# Choice of strain along [001] under uniaxial stress to reach a specified density for SnPbTeSe (P4/mmm)

This section determines, by PBE calculations in VASP 6.6.1, the strain along [001] under uniaxial stress that brings the density of SnPbTeSe (P4/mmm) to 6.84 g/cm³ with a tolerance of 0.01 g/cm³. The set of permitted settings is limited to -1.5, 0, +1.5 and +3 %, and any run must use one of these.

Run one is made at 0 % and gives 6.94 g/cm³. It is known that stretching a crystal usually lowers its density. With the present value too high, the search therefore moves to +1.5 %, which returns 6.85 g/cm³. With this the target of 6.84 g/cm³ is met to within tolerance, and no further runs are needed.